This section identifies which of 10 crystals of three elements has a Fermi velocity of 2.871 ×10⁵ m/s, within 0.090 ×10⁵ m/s. The Fermi velocity is calculated for one candidate at a time with optB88-vdW in CP2K 2026.2. The geometries used here come from an earlier relaxation with PBE+D3(BJ).

Already known for all candidates is the mean atomic mass, shown in the table below.

| candidate | structure | mean atomic mass (u) |
|---|---|---|
| PtTeSe | P3m1 | 133.88 |
| ZnSnN2 | P-6m2 | 53.03 |
| ZnGeN2 | P-6m2 | 41.51 |
| Pt2TeS | R3m | 137.46 |
| HfTeSe | P3m1 | 128.35 |
| ZrTeSe | P3m1 | 99.27 |
| ZnSiN2 | P-6m2 | 30.37 |
| TiSeS | P3m1 | 52.97 |
| ReSeS | R3m | 99.08 |
| NbSeS | R3m | 67.98 |

Earlier calculations on crystals of three elements indicate that mean atomic mass and Fermi velocity mostly rise together: a higher mean atomic mass usually accompanies a higher Fermi velocity. The candidates are chosen accordingly.

ReSeS is taken first and gives 3.544 ×10⁵ m/s.

Since the result is too high, ZnSnN2 is chosen next for its lower mean atomic mass (53.03 u). Its calculation yields 2.914 ×10⁵ m/s.

This crystal is therefore the one sought, and the search ends.